### Volume per atom of KZnF3 (cubic perovskite) as a function of biaxial strain in the (001) plane

Target: a volume per atom of 14.009 Å³ ± 0.020 Å³ for KZnF3 (cubic perovskite). Setting varied: biaxial strain in the (001) plane. Method: SevenNet-l3i5 in SevenNet. Runs are available only at -0.5, 0, +0.5 and +1 %.

Run 1 at +0.5 %: 14.150 Å³.

The last result is too high. Given that stretching a crystal usually gives it more volume, the search continues with 0 %. The result there is 14.060 Å³.

From the last two runs, a straight line places the target at roughly −0.28 %, so the nearest available setting, −0.5 %, is run next and gives 13.972 Å³.

Between the adjacent settings −0.5 % and 0 % the result crosses 14.009 Å³, yet neither run is within the tolerance. Of the two, −0.5 % is closer, giving 13.972 Å³. A linear estimate puts the crossing at about −0.29 %.